Finding the biaxial strain in the (001) plane at which Al5As4P (I-4) has a desired maximum zone-centre phonon frequency without LO shift

Calculations with PBE in CP2K were used to locate the biaxial strain in the (001) plane at which the maximum zone-centre phonon frequency without LO shift of Al5As4P (I-4) came to 423 cm⁻¹, within 2 cm⁻¹. Only the settings -4.5, -3, -1.5 and 0 % were available for the calculations.

A first calculation was performed at 0 % and yielded 397 cm⁻¹. With the first result too low at an end of the available range, all remaining candidates lay on a single side. −3 % was tried next and gave 418 cm⁻¹. The previous step moved toward the target without reaching it. A run further along, at −4.5 %, yielded 429 cm⁻¹. The results for −4.5 % and −3 %, adjacent among the available settings, enclosed the target of 423 cm⁻¹, but both missed the tolerance. With 418 cm⁻¹, −3 % was the closer of the two. A linear estimate between them located the target near −3.7 %.